Screening crystals that contain carbon for a specified density

Among 17 crystals that contain carbon, a density of 10.994 g/cm³, within 0.300 g/cm³, is sought. Each candidate is calculated in turn with PET-MAD-S 1.6 in UPET. The candidates and their known mean atomic mass are as follows.

| candidate | structure | mean atomic mass (u) |
|---|---|---|
| TaVC | P3m1 | 81.30 |
| ZrC | rock salt | 51.62 |
| LiCNO | R3m | 12.24 |
| Zr2NbCN2 | Imm2 | 52.56 |
| WMoSiC | P3m1 | 79.97 |
| Ti4InSnC2 | P-6m2 | 56.13 |
| Hf2Al4C5 | R-3m | 47.72 |
| MoC2 | P6_222 | 39.99 |
| ZrHfC2 | I4_1/amd | 73.43 |
| Ti4CN2 | I4/mmm | 33.07 |
| Na2InBC2 | P-6m2 | 32.61 |
| HC2N3 | Cmc2_1 | 11.18 |
| Ta2GaC | P6_3/mmc | 110.91 |
| Ti4C3 | R-3m | 32.50 |
| NbVSiC | R3m | 45.99 |
| Li2CO3 | C2/m | 12.31 |
| Zr2AlC | P6_3/mmc | 55.36 |

For crystals that contain carbon, earlier results link a higher mean atomic mass to a higher density in most cases. The choice follows this rule.

The search starts with Ta2GaC, which gives 13.032 g/cm³. This is too high, so the next candidate has a lower mean atomic mass: TaVC, with 81.30 u. It gives 10.914 g/cm³. The result is within the tolerance. This crystal is the one sought, found after two runs.